Among 11 germanium vacancies, we want one with a defect formation energy of 3.31 eV, accepting a deviation of up to 0.40 eV. The candidates are run one by one with PBE in VASP 6.6.1.

The table below lists the outward shift of the neighbours of each candidate, taken from earlier calculations.

| candidate | crystal structure | defect | mean outward shift of neighbours (Å) |
|---|---|---|---|
| Si5Ge2 | R-3m | Ge vacancy (next to 1 Ge and 3 Si), cell of 41 atoms | -0.350 |
| Si3Ge5Sn2 | R3m | Ge vacancy (site 5 of 5), cell of 29 atoms | -0.536 |
| Ni6SiGe | P4/mmm | Ge vacancy, cell of 31 atoms | -0.017 |
| Si2GeN4 | Pm | Ge vacancy (site 1 of 2), cell of 27 atoms | 0.013 |
| Si3Ge3N8 | R-3m | Ge vacancy (4-fold site), cell of 27 atoms | 0.169 |
| WSiGe | I4mm | Ge vacancy, cell of 26 atoms | -0.036 |
| Li2GeTeO6 | R3 | Ge vacancy, cell of 39 atoms | 0.139 |
| Si3Ge4Sn | R3m | Ge vacancy (site 4 of 4), cell of 31 atoms | -0.341 |
| GeO2 | P4_2/mnm | Ge vacancy, −2% biaxial strain in the (001) plane, cell of 23 atoms | 0.071 |
| Ge4SnTe4S | R3m | Ge vacancy (site 1 of 4), cell of 29 atoms | 0.070 |
| Ge3SnO8 | Cmmm | Ge vacancy (site 1 of 2), cell of 23 atoms | 0.097 |

We let earlier results guide the search. For germanium vacancies, those with a larger outward shift of the neighbours have mostly shown a higher defect formation energy.

The first candidate is the Ge vacancy in Si3Ge3N8, and its defect formation energy comes out as 7.55 eV. That is too high, so the next candidate should have a smaller outward shift of the neighbours. We chose the Ge vacancy in WSiGe, whose outward shift of the neighbours is -0.036 Å, and it gives 1.74 eV. Drawing a straight line through the last two results, we expect the target at an outward shift of the neighbours of roughly 0.019 Å. The Ge vacancy in Si2GeN4, with 0.013 Å, is the nearest remaining candidate and gives 8.45 eV. From a linear estimate through the last two points, the target corresponds to an outward shift of the neighbours near -0.025 Å. The closest candidate left is the Ge vacancy in Ni6SiGe, at -0.017 Å, which yields 3.00 eV. With this value inside the tolerance, the search is complete and this crystal is the answer.